**TaNb2AsO10 (Pm): adjusting the pressure to match a given minimum direct gap**

The task: find the pressure at which TaNb2AsO10 (Pm) has a minimum direct gap of 2.73 eV, give or take 0.03 eV. Each trial is an HSE06@PBE calculation run in GPAW. Keep in mind that the geometries come from an earlier relaxation with r2SCAN. For this exercise, a calculation can be done at 0, 4, 8, 12 and 16 GPa, but not in between or beyond these values.

The first run, at 0 GPa, gives 2.36 eV.

We began at one end of the range and got a value below the target. The search can only continue in one direction now. Trying 4 GPa gives 2.44 eV.

A linear estimate from the last two runs puts the target at roughly 18.5 GPa. The nearest setting we can use is 16 GPa, which gives 2.81 eV.

Using a linear estimate through the last two points gives about 13.4 GPa. The nearest setting is 12 GPa, and there the value is 2.66 eV.

Neither 12 GPa nor 16 GPa gives a result within the tolerance, although the target of 2.73 eV lies between them and they are neighbouring settings. The nearer one is 12 GPa, at 2.66 eV. If we join the two results with a straight line, the target is reached at about 13.9 GPa.